Worked exercise: using PBE in SIESTA, determine the strain along [001] under uniaxial stress for which the volume per atom of NiSi2 (fluorite) equals 13.550 Å³ to within 0.004 Å³. Runs are available at -2.4, -1.2, 0, +1.2 and +2.4 % only, so the answer must be sought among these settings.

The first run, at +2.4 %, gives 13.668 Å³. Our value is too high at this stage. Since stretching a crystal usually gives it more volume, the next setting to try is 0 %, and it gives 13.600 Å³. The direction was correct but the distance too small, so −1.2 % comes next, giving 13.562 Å³. Since the last step helped without reaching the target, we carry on to −2.4 % and find 13.542 Å³. The search therefore ends without a setting that satisfies the tolerance. Settings −2.4 % and −1.2 % are neighbours and their results bracket 13.550 Å³, yet both miss it by too much. The best we can offer is −2.4 %, with 13.542 Å³, and a linear estimate puts the target at about −1.9 %.